This search looks for the biaxial strain in the (010) plane that brings the band gap of Mg2As2O7 (C2/m) to 2.63 eV. A deviation of up to 0.02 eV is accepted. All runs use PBEsol in SIESTA. Only the settings -3, -1.5, 0, +1.5 and +3 % were available for the runs.

The starting point is 0 %. It gives 2.82 eV.

This is too high. One run does not show which direction to go, so a second run is made at -3 %. It gives 2.94 eV.

The last two runs suggest, on a straight line, a setting of about +4.7 %. The closest available choice is +3 %, which gives 2.63 eV.

The result is within the tolerance. No further runs are needed.